To find which of 13 crystals that contain zirconium reaches a formation energy of -3.21 eV/atom, to within 0.10 eV/atom, the candidates go through SevenNet-l3i5 calculations in SevenNet one at a time. From earlier calculations, the mean nearest-neighbour distance of each candidate is already known:

```
candidate   structure  mean nearest-neighbour distance (Å)
ZrHf3N2          Amm2                               2.2409
ZrHfNiSi2       I-4m2                               2.5521
ZrTaW2Si4          Pm                               2.5193
Zr3HfS8         P-4m2                               2.5744
SrZrNi4P4        C2/m                               2.3606
ZrSnS4          P-4m2                               2.5636
ZrTi3S8          C222                               2.4167
SrZr2PbO6      P4/mmm                               2.2714
ZrZnO3            R3c                               2.0272
Rb2Zr2O5       P4/mmm                               2.2673
BaSrZr2O6        Pmm2                               2.2390
ZrHf3Se8         Cmmm                               2.8119
Ba2CaZr3O9       Amm2                               2.2050
```

Among crystals that contain zirconium, a larger mean nearest-neighbour distance has mostly gone with a higher formation energy in earlier results, and the search uses this to pick candidates.

1. Calculated first, Zr3HfS8 yields a formation energy of -1.33 eV/atom.
2. The result is too high. Aiming lower, we pick a candidate with a smaller mean nearest-neighbour distance, namely Ba2CaZr3O9 with 2.2050 Å, and obtain -3.18 eV/atom.

The value lies within the tolerance, which makes this crystal the answer to the search.